### Worked example: choosing among crystals that contain mercury by density

In this exercise we search among 12 crystals that contain mercury for one whose density is 6.26 g/cm³ within 0.09 g/cm³. Each candidate is calculated in turn with PBE+D3 in CP2K. Each candidate is listed below together with its mean atomic mass, which is known beforehand.

```json
[
  {"candidate": "ZnHg2Te3", "structure": "Imm2", "mean atomic mass (u)": 141.56},
  {"candidate": "HgPbTe2", "structure": "P3m1", "mean atomic mass (u)": 165.75},
  {"candidate": "Zn5Hg2TeS6", "structure": "R3m", "mean atomic mass (u)": 74.86},
  {"candidate": "Zn2Hg2SeS3", "structure": "Pm", "mean atomic mass (u)": 88.39},
  {"candidate": "Zn2HgSe3", "structure": "Immm", "mean atomic mass (u)": 94.71},
  {"candidate": "Zn5HgS6", "structure": "P3m1", "mean atomic mass (u)": 59.99},
  {"candidate": "Al5Hg", "structure": "P2/m", "mean atomic mass (u)": 55.92},
  {"candidate": "Hg3TeSeS", "structure": "P3m1", "mean atomic mass (u)": 140.07},
  {"candidate": "CaHg", "structure": "CsCl type", "mean atomic mass (u)": 120.33},
  {"candidate": "AuHg3O2", "structure": "Pmma", "mean atomic mass (u)": 138.46},
  {"candidate": "Hg3Bi2S2Cl8", "structure": "C2/m", "mean atomic mass (u)": 91.16},
  {"candidate": "Zn3CdHg2S6", "structure": "Cm", "mean atomic mass (u)": 75.17}
]
```

Among crystals that contain mercury, earlier results show that a higher mean atomic mass mostly goes with a higher density. This trend helps us decide which candidate to try next.

First we calculate Hg3TeSeS and obtain a density of 7.71 g/cm³. This is too high, so we turn to a crystal with a lower mean atomic mass: Zn2HgSe3, whose mean atomic mass is 94.71 u. It gives 7.63 g/cm³. The value lies above the target, so the next candidate should have a lower mean atomic mass. We take Zn5Hg2TeS6, with 74.86 u, and obtain 5.51 g/cm³. A linear estimate from the last two points places the target at a mean atomic mass of roughly 81.88 u. We therefore take Zn2Hg2SeS3 (88.39 u), the nearest of those left, and obtain 6.27 g/cm³. This crystal is therefore the one we were looking for.